The volume per atom is sought at which PtSb (rock salt) has a pressure of 3.0 GPa, with a tolerance of 0.4 GPa. Calculations with PBEsol in the unnamed plane-wave code decide the question. Runs can be performed at 20.077, 20.897, 21.306 and 21.361 Å³, and at no other setting.

A first calculation at 21.306 Å³ returns -4.9 GPa. Present result: too low. Relevant relation: a smaller volume means a higher pressure. Next setting: 20.077 Å³. Result at 20.077 Å³: 3.1 GPa. The result lies within the tolerance, so the search ends here. By interpolation, the setting for exactly 3.0 GPa is about 20.0924 Å³.